Target: a band gap of 0.17 eV for GaInAsP (Pmm2), with a tolerance of 0.02 eV. We vary the biaxial strain in the (100) plane and calculate each case with PBE+D3(BJ) in SIESTA 5.4.2. The settings we can actually compute are -1, -0.5, 0, +0.5 and +1 %, and no others.

We start at 0 % and get 0.34 eV.

That is too high. One run does not tell us which way to go, so we try -0.5 % next and get 0.42 eV.

From the last two runs, a straight line gives about +1.06 %. Closest available is +1 %, which gives 0.17 eV.

That is within the tolerance, so the search stops here.